Searching among crystals of space group P4mm for a chosen volume per atom

Our question is which of 9 crystals of space group P4mm has a volume per atom of 12.3 Å³, allowing a tolerance of 0.5 Å³. We calculate the volume per atom with r2SCAN in VASP, one candidate after another.

The following table lists the candidates together with their mean atomic mass, which is already known.

| candidate | mean atomic mass (u) |
|---|---|
| Cu3Se2 | 70 |
| Cu3S2 | 51 |
| WMoSe6 | 94 |
| Y2ScAlN4 | 38 |
| Nb3Mo3C4 | 61 |
| Cu3Te2 | 89 |
| GaAgTeSe | 96 |
| NbCr2MoN2 | 53 |
| NbW2Mo | 139 |

A helpful pattern comes from earlier results for crystals of space group P4mm: when the mean atomic mass is higher, the volume per atom is mostly larger too. We use this to decide where to look. To get started, we calculate WMoSe6 and obtain 34.8 Å³. Since the result is too high, the next candidate should have a lower mean atomic mass. Y2ScAlN4, at 38 u, gives 12.6 Å³. So this is the crystal we were looking for, with a result close enough to 12.3 Å³. The search took two runs.